Among 11 crystals of three elements, we look for one with a minimum direct gap of 4.324 eV within 0.200 eV. r2SCAN-L calculations in VASP handle one candidate after the other.

Below, we list the mean atomic mass that is already known for each candidate.

```
candidate              mean atomic mass (u)
Si3GeO8 (Cmmm)                         23.7
Ba2SeS (R-3m)                          96.4
Ca2MgS3 (Cc)                           33.4
CaTiF6 (Fm-3m)                         25.2
BaPH (R3m)                             56.4
PNO (I2_12_12_1)                       20.3
HfGaAu (half-Heusler)                 148.4
MgZrN2 (P3m1)                          35.9
SbNO (I2_12_12_1)                      50.6
NbGaPt (half-Heusler)                 119.2
Lu2Si2O7 (C2/m)                        47.1
```

The search draws on a trend from earlier results: crystals of three elements with a higher mean atomic mass mostly have a smaller minimum direct gap. First, we calculate Ba2SeS and obtain 2.450 eV. The result falls short of the target. We pick SbNO, with a lower mean atomic mass of 50.6 u, and obtain 1.512 eV. With SbNO, the value moves away from the target, which shows that the mean atomic mass is not the only factor at work. Since the value is too low, we move to a lower mean atomic mass and calculate PNO (20.3 u), which yields 5.889 eV. A linear estimate through the last two results gives a mean atomic mass of about 31.1 u for the target. Ca2MgS3, at 33.4 u, comes closest among those left and yields 3.899 eV. That is too low, so the next candidate has a lower mean atomic mass: Si3GeO8, at 23.7 u. It gives 4.246 eV. The result falls within the tolerance of the target, so this crystal is the one sought, found after five runs.